Which biaxial strain in the (001) plane puts the electron mean free path at 300 K of Ag (fcc) at 49.9 nm, allowing 0.1 nm either way? Runs with r2SCAN in the unnamed code provide the answer. Runs were possible at a fixed set of values, namely -3, -2, -1 and 0 %.

We start at 0 %. The result is 49.4 nm. The first run sat at one end of the range of settings, and its result came out too low. That leaves settings on one side only. The next run, at -2 %, gives 50.6 nm. A linear estimate from the last two runs puts the target near -0.8 %. We run at -1 %, the nearest setting. The result is 49.9 nm. This result is close enough to the target of 49.9 nm. The search is over after three runs.